Which of 15 crystals of the NiAs type has a density of states near the Fermi level of 0.372 states/eV per atom, within 0.020 states/eV per atom? The density of states near the Fermi level is calculated with LDA in the unnamed plane-wave code, one candidate at a time. For each candidate, the mean nearest-neighbour distance from earlier calculations is as follows.

```
candidate  mean nearest-neighbour distance (Å)
TaC                                       2.25
WN                                        2.16
PdGe                                      2.54
NbTe                                      2.77
BaGe                                      3.34
GaBi                                      2.93
NbS                                       2.49
NiAs                                      2.40
SiGe                                      2.58
CoGe                                      2.35
TaN                                       2.21
CoAs                                      2.35
NbN                                       2.21
NbSe                                      2.60
TiAs                                      2.55
```

For crystals of the NiAs type, earlier results link a larger mean nearest-neighbour distance mostly to a higher density of states near the Fermi level. The search uses this to choose candidates. Starting with CoGe gives 0.529 states/eV per atom. Too high. Next is WN, whose mean nearest-neighbour distance is smaller at 2.16 Å, giving 0.385 states/eV per atom. The result is within the tolerance, and this crystal is the one sought.